Which of 11 crystals of space group P4/mmm has a maximum zone-centre phonon frequency without LO shift of 584 cm⁻¹, within 20 cm⁻¹? We calculate the maximum zone-centre phonon frequency without LO shift one candidate at a time with PBE in VASP.

The candidates and their volume per atom, as found in earlier calculations, are these:

```
candidate  volume per atom (Å³)
Al3Co                      14.2
Al4NiCu                    15.8
YScN2                      13.2
LuAl2BiO6                  10.4
CrAlNi6                    11.2
CaLi2Si                    20.9
WSeO2                      18.4
HfAl2GeO6                   9.9
Au2BrCl                    21.5
TiNbCN                     10.5
In3Ni                      21.5
```

The choice is guided by earlier results for crystals of space group P4/mmm, where a larger volume per atom mostly went along with a lower maximum zone-centre phonon frequency without LO shift. The calculation for Al4NiCu, our first candidate, gives a maximum zone-centre phonon frequency without LO shift of 359 cm⁻¹. The result is below the target, which points to a crystal with a smaller volume per atom. For CrAlNi6, with a volume per atom of 11.2 Å³, the value obtained is 320 cm⁻¹. This step, to CrAlNi6, went against the expected trend and away from the target. So the volume per atom is only part of the picture, and the search continues. Because the result is too low, LuAl2BiO6 is calculated next. Its volume per atom of 10.4 Å³ is smaller, and it yields 777 cm⁻¹. A linear estimate based on the last two results gives a volume per atom of about 10.7 Å³. The closest remaining candidate, TiNbCN with 10.5 Å³, gives 583 cm⁻¹. The value is within the tolerance, so the search ends with this crystal after four runs.